# Selecting a crystal by volume per atom from among crystals that contain gallium

Target: a volume per atom of 15.59 Å³, within 0.60 Å³, among 8 crystals that contain gallium. Candidates are calculated sequentially with LDA in SIESTA. The mean atomic mass of each candidate is already known and is listed below.

```
candidate         mean atomic mass (u)
Al4GaN5 (R3m)                     24.8
AlGa5Sb4As2 (Cm)                  84.4
GaSb (P4/nmm)                     95.7
Ga2Ge2O5 (P-3m1)                  40.5
GaInAs2 (P4/mmm)                  83.6
GaInS2 (R3m)                      62.2
Ga2Ge3Te6 (R3m)                  102.1
AlGaIn4As6 (Cm)                   83.8
```

The search draws on a trend seen in earlier results for crystals that contain gallium, where a higher mean atomic mass mostly comes with a larger volume per atom. The search starts with AlGa5Sb4As2. Its volume per atom comes out at 26.17 Å³. Since the value is too high, Ga2Ge2O5 is tried next because of its lower mean atomic mass of 40.5 u. Its result is 11.31 Å³. From the last two results, a linear estimate places the target at about 53.1 u in mean atomic mass. Among those left, GaInS2 is nearest, with 62.2 u, and returns 22.67 Å³. The search ends here without a match. On the basis of the results so far and the rule guiding the search, the wanted crystal should have a mean atomic mass between 40.5 u and 62.2 u, but none of the candidates not yet calculated falls in that range. The closest result was that of Ga2Ge2O5, at 11.31 Å³.